**Matching a target bulk modulus among crystals of space group Cm that contain sulfur**

Among 14 crystals of space group Cm that contain sulfur, we look for a crystal whose bulk modulus equals 47.11 GPa within 1.00 GPa. Each candidate is calculated in turn with PET-MAD-S 1.6+D3(BJ) in UPET 0.3.1.

Earlier calculations report the formation energy of all candidates, and the table below summarises these values.

```
candidate      formation energy (eV/atom)
TiSn3Se2S6                          −0.78
In4TeSe2S                           −0.62
Li6La2SeC2S                         −0.78
Ga5InS6                             −0.82
W2SnSe2S4                           −0.57
WMoTeS3                             −0.82
Bi2Sb2Te3S3                         −0.29
BiSb3Te4S2                          −0.22
Ga6TeSe3S2                          −0.68
Sb6Te4Se4S                          −0.24
Ge2Sn2Se7S                          −0.30
W3Se2S4                             −0.89
Bi2Sb2TeSe3S2                       −0.32
BiSb3Te3S3                          −0.22
```

Among crystals of space group Cm that contain sulfur, a higher formation energy mostly goes with a lower bulk modulus in earlier results. We use this trend to choose the next candidate. The first candidate, BiSb3Te4S2, gives 31.89 GPa. This is too low, so we turn to a crystal with a lower formation energy: W2SnSe2S4, with −0.57 eV/atom, gives 47.53 GPa. This crystal meets the requirement, and no further candidates need checking.